I want the pressure at which GePb5C4 (P3m1) has a mean nearest-neighbour distance of 2.320 Å, to within 0.001 Å. The runs are r2SCAN calculations in VASP 6.6.1. Runs are possible at 0, 1, 2 and 3 GPa only, so I have to work with those points.

First run at 0 GPa: 2.345 Å. The value so far is too high. Since pressure usually brings the atoms closer together, I moved to 1 GPa, which gives 2.337 Å. From a straight line through the last two runs the target should lie at about 3.1 GPa. At 3 GPa, the closest I can use, I get 2.321 Å. Close enough to 2.320 Å. I stop the search after three runs.